At which biaxial strain in the (0001) plane does the strain normal to the plane of ScNbC2 (R-3m) come to -0.6 %, within 0.1 %? Runs with MACE-MPA-0 in MACE were made to find out. Runs were possible only at the following settings: -1, -0.5, +0.5 and +1 %.

The first run, at -0.5 %, gave 0.3 %. The result up to this point was too high, and a crystal that is stretched in a plane usually gets thinner across it. The search therefore went on with +1 %, which gave -0.6 %. With this the target was reached within the tolerance. The search took two runs in total.